I looked for a maximum zone-centre phonon frequency without LO shift of 217 cm⁻¹, within 20 cm⁻¹, among 12 crystals of three elements. Each candidate was calculated in turn, using MACE-MPA-0 in MACE. The mean atomic mass is already known for every candidate. Here it is:

```
candidate,mean atomic mass (u)
Cu3AgPt (R3m),98.7
AlAuS2 (R-3m),72.0
TaSi5C6 (P3m1),32.8
AlGa3Sb4 (P3m1),90.4
BaSrTe2 (R-3m),120.0
Al2CuPt (P2/m),78.1
CdSnO3 (R32),55.8
Pd4Bi3Sb (P-6m2),146.8
Si6SnPb (R3m),61.8
ZrSO (half-Heusler),46.4
LiAgGe (P6_3/mmc),62.5
Co2NiPd (P-6m2),70.7
```

I chose by mean atomic mass. In earlier results for crystals of three elements, crystals with a higher mean atomic mass mostly have a lower maximum zone-centre phonon frequency without LO shift. First up was Co2NiPd. The result was 251 cm⁻¹. Too high. Next was Al2CuPt, with a higher mean atomic mass of 78.1 u. The result was 307 cm⁻¹. With Al2CuPt the result moved the wrong way. So mean atomic mass isn't the only factor. I continued from there. Next is AlGa3Sb4, whose mean atomic mass of 90.4 u is higher. Its result is 285 cm⁻¹. A linear estimate from the last two results points to a mean atomic mass near 128.4 u. The closest remaining candidate is BaSrTe2 (120.0 u). The result was 125 cm⁻¹. From the last two results, a linear estimate suggests a mean atomic mass of about 103.0 u. So I ran Cu3AgPt, whose mean atomic mass of 98.7 u is closest. That gave 222 cm⁻¹. This one fits, so I stopped here.